Screening of crystals that contain potassium for a target value of density

For 15 crystals that contain potassium, the task is to find one whose density equals 2.23 g/cm³ within 0.20 g/cm³, by calculating the density of single candidates in VASP 6.6.1 with PBEsol. For guidance, the mean atomic mass of every candidate, known in advance, is tabulated below.

| candidate | structure | mean atomic mass (u) |
|---|---|---|
| K3I2Br | P4/mmm | 75.17 |
| RbKY2Cd2As4 | Cm | 82.69 |
| KLi3I4 | Pm-3m | 70.94 |
| KEuHfNbO6 | F-43m | 55.84 |
| KIn2Cl3 | Immm | 62.51 |
| CsKSiF6 | F-43m | 34.90 |
| KLiTa2S6 | R3 | 60.03 |
| K5NaSb2O8 | P2 | 36.87 |
| KClO3 | P2_1/m | 24.51 |
| K2SiO3 | Cmc2_1 | 25.71 |
| K2ClF | P4/mmm | 33.16 |
| KLaZrSnO6 | P-42_1m | 48.39 |
| KPb2BiO6 | I-42m | 75.85 |
| RbKMn2F6 | Fm-3m | 34.84 |
| KBaNbPbO6 | F-43m | 57.25 |

The choice of candidates is guided by earlier results for crystals that contain potassium, in which a higher mean atomic mass mostly goes with a higher density.

Starting with RbKY2Cd2As4, a value of 5.21 g/cm³ was obtained.

As the last result is too high, KLaZrSnO6, with a lower mean atomic mass (48.39 u), was calculated next and gave 5.97 g/cm³.

The result for KLaZrSnO6 moved away from the target, contrary to the rule of thumb, so the mean atomic mass is evidently not the only factor. The search continues. Since the value was above the target, KClO3 was tried next, with a lower mean atomic mass of 24.51 u. The result was 2.36 g/cm³.

The result lies within the tolerance, and the crystal is taken as the one that was looked for.